**Adjusting the pressure to obtain a chosen band gap for KMg4As2P (P4/mmm)**

Using GPAW with TASK, runs at several settings were made to find the pressure at which the band gap of KMg4As2P (P4/mmm) is 1.93 eV, within 0.02 eV. For the structures, I used geometries that had been relaxed earlier with HSE06. Only the settings 0, 1, 2, 3 and 4 GPa were available for the runs.

The first run, at 1 GPa, gives 2.06 eV. This value is higher than the target, and to find out which way to go a second run was made at 0 GPa, which gives 2.18 eV.

According to a straight line through the last two points, the target lies at about 2.1 GPa. The nearest setting that can be used is 2 GPa, which gives 1.94 eV. This meets the target of 1.93 eV within the tolerance, which brought the search to an end.